## Which of the crystals of three elements has the wanted band gap

The aim is to find, among 10 crystals of three elements, one with a band gap of 4.98 eV, within 0.30 eV. Candidates are calculated one at a time with G0W0@PBEsol in VASP 6.6.1. Structures used here come from an earlier relaxation with r2SCAN.

Known values of mean atomic mass for all candidates are as follows.

| candidate | structure | mean atomic mass (u) |
|---|---|---|
| Zn3CdO4 | P-4m2 | 47 |
| Sr2TiO4 | I4/mmm | 41 |
| GaBAs2 | P-4m2 | 58 |
| RbZnF3 | cubic perovskite | 42 |
| Si3Ge3N8 | Cc | 30 |
| SnSiO4 | Pc | 35 |
| SiGeO4 | Cmmm | 27 |
| RbCaF3 | cubic perovskite | 37 |
| CsInS2 | I4/mcm | 78 |
| TiSnS4 | P-4m2 | 49 |

Earlier results for crystals of three elements show that those with a higher mean atomic mass mostly have a smaller band gap, and this guides the choice.

Starting with SiGeO4, the band gap comes out as 5.73 eV.

Si3Ge3N8 follows, as its mean atomic mass of 30 u is higher and the last result was too high. The result is 4.97 eV.

This is within the tolerance of the target, so this crystal is the one sought.